Among 11 crystals that contain phosphorus, the task is to find a crystal whose mean nearest-neighbour distance is 2.437 Å to within 0.008 Å. The mean nearest-neighbour distance is calculated with revPBE, in Quantum ESPRESSO, candidate by candidate.

Listed below is the mean atomic mass of each candidate, known beforehand.

```json
[
  {"candidate": "GaAlP2", "structure": "P-4m2", "mean atomic mass (u)": 40},
  {"candidate": "WP", "structure": "WC type", "mean atomic mass (u)": 107},
  {"candidate": "SrRh2P2", "structure": "I4/mmm", "mean atomic mass (u)": 71},
  {"candidate": "Al3SbAsP", "structure": "P3m1", "mean atomic mass (u)": 51},
  {"candidate": "InP", "structure": "zinc blende", "mean atomic mass (u)": 73},
  {"candidate": "Fe2PI", "structure": "P-6m2", "mean atomic mass (u)": 67},
  {"candidate": "GaP", "structure": "wurtzite", "mean atomic mass (u)": 50},
  {"candidate": "Co2PI", "structure": "P-6m2", "mean atomic mass (u)": 69},
  {"candidate": "In3SbAsP", "structure": "P3m1", "mean atomic mass (u)": 95},
  {"candidate": "GaAlP2", "structure": "P3m1", "mean atomic mass (u)": 40},
  {"candidate": "GaP", "structure": "zinc blende", "mean atomic mass (u)": 50}
]
```

The choice is guided by earlier results for crystals that contain phosphorus: where the mean atomic mass is higher, the mean nearest-neighbour distance is mostly larger too. Starting with GaP (zinc blende), the calculated mean nearest-neighbour distance is 2.400 Å. The result falls short, so a higher mean atomic mass is tried: Fe2PI, at 67 u, gives 2.440 Å. The search ends with this crystal, which meets the target after two runs.